Finding the isotropic strain that gives BaTiO3 (cubic perovskite) a chosen volume per atom

We look for the isotropic strain that gives BaTiO3 (cubic perovskite) a volume per atom of 11.53 Å³, to within 0.05 Å³. Each run is an LDA calculation in the unnamed plane-wave code. Each run must use one of the listed settings. These are -3, -2.4, -1.8, -1.2, -0.6 and 0 %.

We start at 0 %. The result is 12.18 Å³.

Our value is too high. Because a stretched lattice has more volume per atom, the search moves toward −1.8 %. That run gives 11.54 Å³.

That is close enough to 11.53 Å³. The search stops after two runs.